Suppose we need a volume per atom of 14.41 Å³, within 0.40 Å³, and have 15 crystals that contain manganese to choose from. Using PBE+U in VASP, we calculate the volume per atom of one candidate after another. Here are the candidates with their known mean atomic mass:

| candidate | mean atomic mass (u) |
|---|---|
| Rb4MnGe2O7 (P-1) | 46.72 |
| Cs3Mn2ZnF9 (P6_3/mmc) | 49.66 |
| MnSeO4 (Pnma) | 32.98 |
| Rb3MnO3 (P2_1/c) | 51.33 |
| CsTiMnF7 (Cmcm) | 36.87 |
| GdMn4Fe2Sn6 (Cmm2) | 92.38 |
| KLuMn2F8 (I422) | 39.66 |
| SrV4Mn3O12 (C2/m) | 32.41 |
| Ca2MnO3F (P4/nmm) | 28.87 |
| MnTl3F6 (R-3) | 78.21 |
| Rb3MnCu2F9 (P4/mmm) | 40.63 |
| Ca3MnRu2O9 (P1) | 34.75 |
| SrMn4Cr3O12 (Im-3) | 32.77 |
| RbMnF5 (Pmc2_1) | 33.63 |
| Sr3Ta2MnO9 (P-3m1) | 54.91 |

Earlier results for crystals that contain manganese show that those with a higher mean atomic mass mostly have a larger volume per atom. We use this to guide the choice.

1. The first candidate is MnTl3F6, with a volume per atom of 20.52 Å³.
2. Since the value is too high, the next candidate has a lower mean atomic mass: Rb4MnGe2O7 with 46.72 u, giving 21.09 Å³.
3. The result for Rb4MnGe2O7 moved away from the target, against the rule of thumb, so mean atomic mass is not all that counts. We continue the search. Since the value is too high, the next candidate has a lower mean atomic mass: Ca2MnO3F with 28.87 u, giving 12.97 Å³.
4. A straight line through the last two results puts the target at a mean atomic mass of about 32.04 u. Of the crystals left, SrV4Mn3O12 (32.41 u) comes nearest, and it gives 10.86 Å³.
5. This is a step in the wrong direction: SrV4Mn3O12 breaks the rule of thumb. More than mean atomic mass matters here, and we keep looking. Since the value is too low, the next candidate has a higher mean atomic mass: Rb3MnCu2F9 with 40.63 u, giving 14.83 Å³.
6. Draw a straight line through the last two results: it reaches the target at a mean atomic mass of about 39.76 u. Among those left, KLuMn2F8 with 39.66 u is nearest. Its result is 14.39 Å³.

This is the crystal we were looking for.